Selecting from crystals that contain silicon by band gap

The question is which of 10 crystals that contain silicon has a band gap of 6.2 eV within 0.1 eV. To answer it, we calculate the band gap with r2SCAN+rVV10 in VASP, taking the candidates one by one. The crystal structures used here had been relaxed beforehand with PBE. As a guide, the following table gives the known mean atomic mass of each candidate.

| candidate | structure | mean atomic mass (u) |
|---|---|---|
| CoPtSi2 | P2_1 | 77.5 |
| CoNi3Si2 | P-3m1 | 48.5 |
| SiO2 | P3_121 | 20.0 |
| CrWSiN | Pmm2 | 69.5 |
| SiGe | zinc blende | 50.4 |
| Ni7RuSi4 | P-3m1 | 52.0 |
| SiGe3 | P6_3mc | 61.5 |
| RuSi | P2_13 | 64.6 |
| ZrHfSiO6 | P3m1 | 43.8 |
| SiGe2SnS8 | C2 | 45.7 |

Our choice is guided by earlier results for crystals that contain silicon, in which a higher mean atomic mass mostly went along with a smaller band gap. For the first candidate, CoPtSi2, the band gap comes to 0.0 eV. To raise the result, a candidate with a lower mean atomic mass is selected: SiO2 (20.0 u), giving 6.1 eV. That falls within the tolerance, so the search ends here with this crystal after two runs.